# Choice of a crystal with a prescribed minimum direct gap from crystals of 5 elements

Which of 9 crystals of 5 elements comes to a minimum direct gap of 1.00 eV, within 0.20 eV? Calculations with PBE in Quantum ESPRESSO, made one candidate at a time, answer this. For all candidates the mean atomic mass is known beforehand, as shown here.

| candidate | structure | mean atomic mass (u) |
|---|---|---|
| BaNa2MgP2O8 | P-3 | 28.40 |
| LiNbAgSbO6 | R3 | 42.55 |
| Bi3SbPClO4 | Cm | 87.91 |
| Mg2Zn2TeSeS2 | P1 | 56.26 |
| RbBe2BO3F2 | R32 | 22.26 |
| SrCaWMoO8 | I-4 | 44.62 |
| Lu2AlGaIn2N6 | Pm | 63.36 |
| Na2Pb6BiSbO12 | R-3 | 82.36 |
| Y2AlGaIn2N6 | Pm | 49.02 |

Earlier results for crystals of 5 elements show that those with a higher mean atomic mass mostly have a smaller minimum direct gap, and I used this to guide the choice.

A first calculation for Y2AlGaIn2N6 gave 1.37 eV.

To bring the value down, I chose Mg2Zn2TeSeS2, whose mean atomic mass is higher at 56.26 u. Its result was 1.43 eV.

With Mg2Zn2TeSeS2, the value moved away from the target instead of toward it, so the mean atomic mass cannot be the only factor. With the result too high, a higher mean atomic mass was called for, and Na2Pb6BiSbO12 (82.36 u) came next, giving 1.21 eV.

The value was too high. Bi3SbPClO4 has a higher mean atomic mass (87.91 u) and gave 1.03 eV.

This crystal is the one that was sought, and the search ended after four runs.